Question: which of the 9 crystals of space group C2/m that contain nitrogen reaches a density of states near the Fermi level of 0.63 states/eV per atom, within 0.01 states/eV per atom? It is answered by calculating one candidate at a time with PBE in VASP.

From earlier calculations, the candidates have the mean nearest-neighbour distances shown in the table.

```
candidate   mean nearest-neighbour distance (Å)
Zr2Hf3N5                                   2.26
Nb2Mo4N3                                   2.10
Zr4HfN5                                    2.27
Ti4NbN5                                    2.11
Hf4CN3                                     2.27
TiTa2Nb2N5                                 2.15
Hf2CN                                      2.26
HfMo3N4                                    2.19
Hf3Ti2N5                                   2.18
```

To choose the next candidate, use the trend seen earlier for crystals of space group C2/m that contain nitrogen: those with a larger mean nearest-neighbour distance mostly have a lower density of states near the Fermi level. First comes Zr4HfN5. Its density of states near the Fermi level is 0.34 states/eV per atom. Below the target: a smaller mean nearest-neighbour distance is needed, and Nb2Mo4N3, at 2.10 Å, gives 0.63 states/eV per atom. Here the crystal meets the target of 0.63 states/eV per atom, and no further candidates need checking.